## Finding the biaxial strain in the (001) plane that gives Si2GeO6 (C2) the wanted in-plane stress

This memo records a search for the biaxial strain in the (001) plane at which Si2GeO6 (C2) reaches an in-plane stress of 0.334 GPa, give or take 0.080 GPa. All runs use rigid-ion Morse in LAMMPS. The settings open to me are -1, -0.5, +0.5 and +1 %. Nothing in between can be run.

At +1 % the result is 0.730 GPa. The value so far is too high. Since more stretching needs more tensile stress, I moved to +0.5 %, which gave 0.369 GPa. This value is acceptable, and I stopped the search.